# The density of states near the Fermi level of films that contain niobium: a targeted search

Which of 11 films that contain niobium has a density of states near the Fermi level of 0.736 states/eV per atom, within 0.010 states/eV per atom? We answer this by calculating one candidate at a time with r2SCAN in VASP. The following table gives, for each candidate, the mean nearest-neighbour distance as found in earlier calculations.

```
candidate       crystal structure    film  mean nearest-neighbour distance (Å)
NbN(11-20)                WC type   7.3 Å                                 2.14
NbSi2(0001)                P6_222   8.8 Å                                 2.57
TiNbN2(001)              I4_1/amd  10.7 Å                                 2.11
Nb2C(100)                    Pnma  10.9 Å                                 2.15
Ti2NbN3(001)               I4/mmm  12.8 Å                                 2.09
Nb2PtRu(110)               P4/mmm   8.1 Å                                 2.67
Ti2NbWO8(001)                Immm  10.2 Å                                 1.92
NbCrO4(100)                 I-4m2   5.8 Å                                 1.89
Nb3MoCN2(100)                I4mm   8.7 Å                                 2.12
HfNb2MoC4(010)               C2/m   7.9 Å                                 2.12
Ta2NbSi6(001)                C222   6.6 Å                                 2.60
```

To guide the choice, we rely on a trend seen in earlier results for films that contain niobium: where the mean nearest-neighbour distance is larger, the density of states near the Fermi level is mostly higher as well.

1. Run 1: NbN(11-20), which gives 0.527 states/eV per atom.
2. The value falls short of the target. A candidate with a larger mean nearest-neighbour distance is NbSi2(0001) (2.57 Å), and its result is 0.737 states/eV per atom.

This value matches the target of 0.736 states/eV per atom, so the crystal is the one sought, and we stop here.